# Determination of the isotropic strain that yields a prescribed pressure in Cu (fcc)

A sequence of runs with PBEsol in the unnamed code is carried out to identify the isotropic strain at which the pressure of Cu (fcc) equals -6.2 GPa within 0.1 GPa. The settings considered here are restricted to -0.74, +1.32, +1.36, +3.89 and +5.55 %.

The first run, at +3.89 %, yields -14.5 GPa. It is known that compressing the lattice raises the pressure. With the current value too low, the calculation was therefore repeated at +1.32 %, which yielded -6.0 GPa. A straight line through the last two runs reaches the target at about +1.380 %. The nearest available setting, +1.36 %, gives -6.2 GPa. With this value, the target of -6.2 GPa is met within the tolerance, so the search was ended after three runs.